The aim is to find the strain along [0001] under uniaxial stress that gives Li3N (P6/mmm) a maximum zone-centre phonon frequency without LO shift of 653.59 cm⁻¹, to within 3.00 cm⁻¹. Runs with PBEsol in VASP settle the question. Runs are available only at the following settings: -1, -0.5, 0, +0.5 and +1 %.

A first run at 0 % yields 687.37 cm⁻¹. Since the result lies above the target and one run says nothing about the trend, a second run is made at +0.5 %. It yields 670.56 cm⁻¹. A straight line through the last two runs reaches the target at about +1.00 %. The nearest available setting is +1 %, which gives 654.15 cm⁻¹. That is within the tolerance of the target, so the search ends after three runs in total.